### Selecting from crystals of space group P-3m1 by formation energy

This workflow searches 14 crystals of space group P-3m1 for one whose formation energy equals −0.45 eV/atom to within 0.10 eV/atom, calculating candidates one after another with PBE in VASP. Earlier calculations already provide the mean nearest-neighbour distance for every candidate, and these values are collected in the following table.

```
candidate,mean nearest-neighbour distance (Å)
HfAl2PbO6,1.94
CoIr2Si6,2.38
Ni2Ag3,2.56
Cu2SiSnO4,1.95
LiCuSn2,2.70
PdPt,2.76
Rb2LiFeF6,2.19
ZrTi2Pb3Se9,2.64
TaWC2,2.23
Ba3Nb2CdO9,2.19
Sc3Cu2Ru,2.78
Ba2TiVS6,2.59
NiCu3Ir2,2.57
Lu2ScCd9,3.17
```

For crystals of space group P-3m1, a larger mean nearest-neighbour distance has mostly been found together with a higher formation energy in earlier results. The search uses this to decide which candidate to calculate next.

For NiCu3Ir2, the first crystal calculated, the formation energy is 0.05 eV/atom. This is too high, so the next candidate should have a smaller mean nearest-neighbour distance. The choice is CoIr2Si6, whose mean nearest-neighbour distance is 2.38 Å, and it gives −0.48 eV/atom. Since the result lies within the tolerance around the target of −0.45 eV/atom, this crystal is the one sought, and the search is complete.